This search asks which of 12 crystals of four elements reaches a minimum direct gap of 0.96 eV, with a tolerance of 0.10 eV. The calculations use PBEsol in GPAW and treat the candidates one by one. The table below lists the volume per atom of all candidates, taken from calculations done earlier.

```json
[
  {"candidate": "Hf2SiSnO8 (Imm2)", "volume per atom (Å³)": 11.3},
  {"candidate": "Cs2GaCuCl6 (P-3m1)", "volume per atom (Å³)": 26.5},
  {"candidate": "CdPbTeS (P3m1)", "volume per atom (Å³)": 32.7},
  {"candidate": "Sc2SnPbO6 (R3)", "volume per atom (Å³)": 12.9},
  {"candidate": "Ba2MgGe2O7 (P-42_1m)", "volume per atom (Å³)": 16.3},
  {"candidate": "Al3In2Sb2P3 (Cm)", "volume per atom (Å³)": 25.6},
  {"candidate": "LaLu2AlO6 (I4/m)", "volume per atom (Å³)": 12.9},
  {"candidate": "KSc2AgS4 (P2/m)", "volume per atom (Å³)": 20.5},
  {"candidate": "Sc2TaNbO8 (P2)", "volume per atom (Å³)": 11.5},
  {"candidate": "K4HgCS (R3m)", "volume per atom (Å³)": 29.8},
  {"candidate": "KNaGa2Te4 (I422)", "volume per atom (Å³)": 29.2},
  {"candidate": "LaZn2SbO6 (R-3)", "volume per atom (Å³)": 13.4}
]
```

For crystals of four elements, earlier results suggest that a larger volume per atom usually goes together with a smaller minimum direct gap. This gives us a useful hint about which candidate to try next.

A first calculation for K4HgCS gives 0.40 eV. To bring the value up toward the target, we pick a crystal with a smaller volume per atom, namely Al3In2Sb2P3 with 25.6 Å³. It yields 0.97 eV. This crystal therefore meets the target of 0.96 eV within the tolerance, and the search stops after two runs.